# Steering GaAs (zinc blende) towards a target volume per atom through the biaxial strain in the (110) plane

We set out to find which biaxial strain in the (110) plane gives GaAs (zinc blende) a volume per atom of 24.9 Å³, within 0.1 Å³, by calculating with GFN1-xTB in tblite 0.8.0. Only certain settings are open to the calculations here, namely -1.2, 0, +1.2 and +2.4 %.

Starting at +1.2 %, we obtain 24.5 Å³. At this point the value is too low. It is well established that stretching a crystal usually gives it more volume, so +2.4 % is the sensible next step. It gives 24.9 Å³. That lies within the tolerance, and no further runs are needed.